Finding a crystal with a set minimum direct gap among crystals of four elements

Which of 10 crystals of four elements has a minimum direct gap of 2.65 eV, to within 0.10 eV? We calculate the minimum direct gap with r2SCAN in VASP, one candidate at a time.

We start from values of mean nearest-neighbour distance that were already calculated for every candidate:

| candidate | structure | mean nearest-neighbour distance (Å) |
|---|---|---|
| LuMgNO | P4/mmm | 2.23 |
| TiSi2GeO8 | P3m1 | 1.66 |
| CuCNO | P6_3mc | 1.35 |
| ScCuSn2O6 | Amm2 | 2.01 |
| MgTiGaIr | F-43m | 2.69 |
| ZnAg2SnS4 | Ama2 | 2.40 |
| ZrHfSiO6 | P3m1 | 1.98 |
| AlGa2SbAs2 | Imm2 | 2.50 |
| SrTi3Pb2O9 | Amm2 | 2.02 |
| Mg6ZnCdO8 | P2/m | 2.11 |

We let earlier results for crystals of four elements guide the choice. In those, a larger mean nearest-neighbour distance mostly came with a smaller minimum direct gap.

Our first candidate, LuMgNO, has a minimum direct gap of 1.32 eV. The value lies below the target. Moving to a smaller mean nearest-neighbour distance, we calculate ZrHfSiO6, whose mean nearest-neighbour distance is 1.98 Å, and get 2.89 eV. By a straight-line estimate, we want a mean nearest-neighbour distance of about 2.02 Å. The remaining candidate closest to this is SrTi3Pb2O9, at 2.02 Å, and it gives 2.70 eV. This is the crystal we were looking for, and the search ends here after three runs.